Task: find the biaxial strain in the (001) plane at which the maximum zone-centre phonon frequency without LO shift of ZnS (zinc blende) reaches 275 cm⁻¹, within 1 cm⁻¹. Each trial is a PBEsol calculation in VASP. For this exercise, the available settings are limited to -1.2, 0, +1.2 and +2.4 %.

At −1.2 %, the first run gives 287 cm⁻¹. Since the starting setting was an extreme one and its result came out too high, the search can only move in one direction. Trying +1.2 % gives 277 cm⁻¹. Right direction, but not far enough yet. A run at +2.4 % gives 272 cm⁻¹. In the end, neither +1.2 % nor +2.4 % gives a result within the tolerance, although 275 cm⁻¹ lies between their results and the two settings are neighbours. The closer one is +1.2 %, at 277 cm⁻¹. A straight line through both results hits the target near +1.7 %.